## Searching among crystals that contain boron for a crystal with a chosen effective hole mass

This search looks among 12 crystals that contain boron for an effective hole mass of 0.33 mₑ within 0.04 mₑ. Each candidate is calculated in turn with r2SCAN+rVV10 in VASP. From earlier calculations, minimum direct gap is already known for each candidate:

| candidate | minimum direct gap (eV) |
|---|---|
| B2S3 (R-3c) | 1.53 |
| InBSbP (R3m) | 0.83 |
| B3PN2 (R32) | 2.40 |
| AlB2N3 (Fmm2) | 4.18 |
| InBAsN (Amm2) | 1.23 |
| GaB2PN2 (I-4m2) | 1.16 |
| BP (P6_3/mmc) | 1.02 |
| BAsN2 (R3m) | 1.58 |
| ScB2N3 (Fmm2) | 2.51 |
| Sc5BN6 (R32) | 2.44 |
| GaB2N3 (Cmcm) | 3.05 |
| InB2N3 (Cmcm) | 1.07 |

In earlier results for crystals that contain boron, minimum direct gap and effective hole mass mostly rise together: a larger minimum direct gap goes with a larger effective hole mass. This guides the choice.

The search begins with GaB2N3, which gives 0.80 mₑ. Since the result is too high, BAsN2 is chosen next for its smaller minimum direct gap of 1.58 eV, and it gives 1.39 mₑ. The result for BAsN2 moved away from the target, against the rule of thumb, so minimum direct gap is not all that counts. The search goes on. Since the result is above the target, InBSbP is chosen next for its smaller minimum direct gap of 0.83 eV. Its result is 0.16 mₑ. From the last two results, a straight line points to a minimum direct gap of about 0.93 eV. Closest to that is BP, with 1.02 eV, which gives 0.35 mₑ. Being within the tolerance, this crystal concludes the search.